Target maximum zone-centre phonon frequency without LO shift among crystals of space group P4/mmm that contain oxygen

Which of 13 crystals of space group P4/mmm that contain oxygen has a maximum zone-centre phonon frequency without LO shift of 540.13 cm⁻¹, within 9.00 cm⁻¹? The maximum zone-centre phonon frequency without LO shift is calculated with SevenNet-0 in SevenNet, one candidate at a time.

Earlier calculations give the following values of mean nearest-neighbour distance for the candidates:

```
candidate,mean nearest-neighbour distance (Å)
ZrSn3O6,2.23
ZrAl2PbO6,2.00
Sr2LaNbO6,2.27
NaLaSn2O6,2.20
BaSnSO2,2.40
HfGeSO2,2.30
La2VAlO6,2.07
Sr2ZrIrO6,2.19
HfSn3O6,2.22
TaNbPb2O6,2.19
Sr3HfSn2O9,2.23
CaSnSO2,2.30
Sr2ScNbO6,2.16
```

The choice is guided by earlier results for crystals of space group P4/mmm that contain oxygen: where the mean nearest-neighbour distance is larger, the maximum zone-centre phonon frequency without LO shift is mostly lower. NaLaSn2O6 comes first and gives 749.24 cm⁻¹. To bring the value down, BaSnSO2 with a larger mean nearest-neighbour distance (2.40 Å) is calculated next: 431.49 cm⁻¹. This is too low, so a crystal with a smaller mean nearest-neighbour distance comes next: HfGeSO2, with 2.30 Å. It gives 539.22 cm⁻¹. The result is within the tolerance, and this crystal is the one sought.